This search varies the biaxial strain in the (010) plane for Nb6C5 (C2/m). The target is a volume per atom of 12.179 Å³, give or take 0.040 Å³. The calculations use PBEsol in VASP 6.6.1. We can run at 0, +1.5, +3 and +4.5 %. No other settings are possible.

At 0 %, the first run yields 11.938 Å³. So far the result is too low. Since stretching a crystal usually gives it more volume, the next run uses +1.5 %. The result is 12.189 Å³. The target of 12.179 Å³ is reached at +1.5 %, where the value is 12.189 Å³.